Finding the right share of Te replaced by Se for a chosen density in Te (Pm-3m)

The aim is to find the share of Te replaced by Se that gives Te (Pm-3m) a density of 6.55 g/cm³, within 0.04 g/cm³. This is worked out with a series of calculations using PBEsol in GPAW. Only 0, 37.5, 50, 75 and 100 % are available as settings for the runs.

The first run, at 0 %, gives 6.84 g/cm³. The opening run sat at one end of the range of settings, and its value was too high. With only one direction left to explore, we move to 37.5 %, which produces 6.63 g/cm³. The linear estimate from the last two runs is about 52 %. The nearest setting to that is 50 %, and the run there gives 6.54 g/cm³. That is close enough, and the search ends.